**The search for a specified density of states near the Fermi level among films with (110) faces**

The task is to find, among 11 films with (110) faces, a crystal whose density of states near the Fermi level is 0.608 states/eV per atom, with a tolerance of 0.020 states/eV per atom. Each candidate is calculated in turn using PBEsol in Quantum ESPRESSO 7.5. Each candidate's mean nearest-neighbour distance, known from earlier work of this kind, is given in the table that follows.

| candidate | crystal structure | film | mean nearest-neighbour distance (Å) |
|---|---|---|---|
| InB2N3(110) | – | 8 Å, In at the surface | 1.6566 |
| Ni3Sn4(110) | C2/m | 3.8 Å | 2.5117 |
| Li2AgPb(110) | F-43m | 4.7 Å | 2.7379 |
| NiCuSe2S2(110) | P2/m | 5.8 Å | 2.2647 |
| AlCo2Ge(110) | – | 8 Å, Ge at the surface | 2.4321 |
| Zr2CO(110) | P4/mmm | 4.6 Å | 2.2378 |
| ZrHf2Ti2N5(110) | I4/mmm | 4.4 Å | 2.1267 |
| HfTiCrN3(110) | I4mm | 6.5 Å | 2.0338 |
| Hf2NiRu(110) | P4/mmm | 8.9 Å | 2.5990 |
| Ca(110) | fcc | 5.8 Å | 3.7272 |
| AlRu(110) | CsCl type | 16.8 Å | 2.5690 |

Earlier results for films with (110) faces show that those with a larger mean nearest-neighbour distance mostly have a higher density of states near the Fermi level. This guides the choice of the next candidate. The first candidate is Ni3Sn4(110), whose density of states near the Fermi level comes out as 0.736 states/eV per atom. That is too high, so the next candidate is a crystal with a smaller mean nearest-neighbour distance: NiCuSe2S2(110), whose mean nearest-neighbour distance is 2.2647 Å. It gives 0.599 states/eV per atom. This crystal meets the requirement, and the search is complete.